## Target electron affinity search across films that contain antimony

This search covers 10 films that contain antimony. The aim is an electron affinity of 3.56 eV, within 0.02 eV, calculated with r2SCAN in GPAW, one crystal after another. We take structures that were relaxed beforehand with PBE, not with the method of these calculations.

Below, the table gives each candidate with its band gap from earlier calculations.

```json
[
  {"candidate": "In2SbP(110)", "crystal structure": "–", "film": "8 Å, Sb at the surface", "band gap (eV)": 0.9},
  {"candidate": "Ga4SbAs2P(010)", "crystal structure": "Cm", "film": "8.2 Å", "band gap (eV)": 1.3},
  {"candidate": "In4SbAsP2(010)", "crystal structure": "Cm", "film": "4.4 Å", "band gap (eV)": 1.8},
  {"candidate": "AlGa2SbAs2(11-20)", "crystal structure": "P3m1", "film": "8.3 Å", "band gap (eV)": 1.2},
  {"candidate": "In2B2SbP3(11-20)", "crystal structure": "–", "film": "7 Å, Sb at the surface", "band gap (eV)": 0.6},
  {"candidate": "In2SbAs(11-20)", "crystal structure": "R3m", "film": "4.5 Å", "band gap (eV)": 1.5},
  {"candidate": "Al2Ga2BiSbP2(11-20)", "crystal structure": "–", "film": "8 Å, Bi at the surface", "band gap (eV)": 1.3},
  {"candidate": "Ga5Sb2As3(110)", "crystal structure": "–", "film": "10 Å, Sb at the surface", "band gap (eV)": 0.6},
  {"candidate": "Ga5SbAs4(010)", "crystal structure": "Cm", "film": "6.2 Å", "band gap (eV)": 0.5},
  {"candidate": "AlGaSbP(11-20)", "crystal structure": "P3m1", "film": "8.3 Å", "band gap (eV)": 1.5}
]
```

For films that contain antimony, earlier results link a larger band gap to a smaller electron affinity in most cases. That guides which candidate comes next. First candidate: AlGaSbP(11-20). Its electron affinity comes out at 3.84 eV. We need a lower value and turn to In4SbAsP2(010), with a larger band gap of 1.8 eV. It returns 3.55 eV. This is the crystal we want, and the search ends.